Calculations with SevenNet-l3i5 in SevenNet determine at which pressure the lattice parameter a of CaS (rock salt) comes to 5.7136 Å within 0.0060 Å. The available settings are limited to 0, 1, 2 and 4 GPa.

We start at 2 GPa and obtain 5.6546 Å. We know that pressure usually shortens the lattice parameters. As the present value is too low, the search continues with 1 GPa and obtains 5.6847 Å. A linear estimate from the last two runs places the target near 0.0 GPa. We run the closest available setting, 0 GPa, and obtain 5.7170 Å. This lies within the tolerance of the target, and the search ends here.